### Ti2InC (P6_3/mmc): setting the change in volume per atom by means of the pressure

A search was made for the pressure at which the change in volume per atom of Ti2InC (P6_3/mmc) equals -4.736 % to within 0.200 %, using PBEsol as implemented in GPAW 26.7.0. Only the settings 2.5, 5, 7.5 and 10 GPa can be examined, as the runs are restricted to these values.

A first run at 2.5 GPa produces -1.682 %. With the first run placed at one end of the range of settings and its result too high, the remaining candidates all lay on one side, and the following run, at 5 GPa, gave -3.217 %. According to a linear estimate from the last two runs, the target lies near 7.5 GPa. At 7.5 GPa, the nearest setting available, the calculation yields -4.630 %. This is close enough to the target of -4.736 %, and the search ended after three runs.